At which pressure does the lattice parameter c of Ga3Sb2As3N4 (P3m1) reach 23.6137 Å, within 0.0400 Å? Calculations with r2SCAN+rVV10 in the unnamed plane-wave code answer this. Runs could be performed at 0, 1, 2 and 3 GPa and at no other settings.

A first calculation at 0 GPa gives 23.9924 Å. Here the value was too high, and pressure usually shortens the lattice parameters. The next setting chosen on that basis was 1 GPa, giving 23.6300 Å. That result is within the tolerance, and no further runs were needed.